Determination of the strain along [111] under uniaxial stress required for a target mean nearest-neighbour distance in Cr4AlCuS8 (F-43m)

The mean nearest-neighbour distance of Cr4AlCuS8 (F-43m) was calculated with VASP at the PBE level for several values of the strain along [111] under uniaxial stress, until a value of 2.316 Å was reached within 0.001 Å. Only the settings -1, 0, +1 and +2 % could be sampled in the calculations.

A first run at 0 % gave 2.320 Å.

The value obtained so far was too high. Since stretching a crystal usually moves its atoms apart, the search moved to -1 %, which gave 2.316 Å. This result agrees with the target within the tolerance, so that no further runs were required.